**Band gap of crystals that contain gallium: search for a target value**

To find which of 11 crystals that contain gallium has a band gap of 0.49 eV within 0.08 eV, candidates are calculated singly with PBEsol in CP2K. All calculations use crystal structures relaxed previously with PBE.

Known values of the mean atomic mass for all candidates are given below.

| candidate | structure | mean atomic mass (u) |
|---|---|---|
| BaZn2Ga2 | P4/nmm | 81.5 |
| Ga3Fe | P4_2/mnm | 66.3 |
| AlGa4As5 | I-4 | 68.0 |
| AlGa5As6 | C222 | 68.8 |
| La2AlGaO6 | R-3 | 47.1 |
| Ga3InO6 | Cm | 42.0 |
| GaAlN2 | R-3m | 31.2 |
| Ga3InN4 | P3m1 | 47.5 |
| Ga3In3As2P4 | Cm | 68.9 |
| AlGa2As3 | P3m1 | 65.2 |
| GaIn2S3 | Immm | 65.9 |

Earlier data on crystals that contain gallium show that the band gap is mostly smaller where the mean atomic mass is higher. This holds for crystals that contain gallium and directs the search.

The search starts with La2AlGaO6, which gives 4.34 eV.

The target lies below this value, so BaZn2Ga2, at a higher mean atomic mass of 81.5 u, is calculated next: 0.00 eV.

Too low, so the search moves to a lower mean atomic mass. Ga3In3As2P4, with 68.9 u, gives 0.17 eV.

A linear estimate from the last two results gives a mean atomic mass of about 45.2 u. Of the remaining candidates, Ga3InN4 (47.5 u) is closest. It yields 0.49 eV.

This crystal meets the target of 0.49 eV, so the search stops here.